We search 13 crystals of space group P3m1 for one with a maximum zone-centre phonon frequency without LO shift of 377.06 cm⁻¹ within 20.00 cm⁻¹, calculating the maximum zone-centre phonon frequency without LO shift with SevenNet-0 in SevenNet for one candidate at a time.

The following table gives the bulk modulus of each candidate as obtained in earlier calculations.

| candidate | bulk modulus (GPa) |
|---|---|
| ZnIn6SiN8 | 124.72 |
| SiGe | 70.77 |
| AgRh2Ru | 215.83 |
| Be7HgTe2S6 | 63.81 |
| ZnCd2HgS4 | 53.71 |
| Cd2AsI | 17.46 |
| Mg5HgSe2S4 | 47.66 |
| AlGa5As5P | 62.59 |
| La2LuY3O9 | 129.35 |
| Al2CuIr | 117.90 |
| ZnIn6GeN8 | 119.46 |
| Zn2Cd2SeS3 | 57.07 |
| Al2In4Sb5As | 41.54 |

Earlier results for crystals of space group P3m1 show that those with a higher bulk modulus mostly have a higher maximum zone-centre phonon frequency without LO shift, and this trend guides the choice among the candidates.

We start with AlGa5As5P, whose maximum zone-centre phonon frequency without LO shift comes out at 333.43 cm⁻¹.

Since the result is too low, the next candidate has a higher bulk modulus. For SiGe (70.77 GPa), we obtain 367.73 cm⁻¹.

This crystal meets the requirement, and no further candidates need checking.